The question is at which strain along [0001] under uniaxial stress the density of HfTiCN (R3m) reaches 9.41 g/cm³. A tolerance of 0.01 g/cm³ is allowed. Calculations with PBE in VASP answer it. The available settings are 0, +1.2, +2.4 and +3.6 %. No others can be used.

First run: at 0 %, the value is 9.48 g/cm³. The value so far is too high. We know that stretching a crystal usually lowers its density. The next setting is therefore +1.2 %. It gives 9.41 g/cm³. This is close enough. The search is complete after two runs.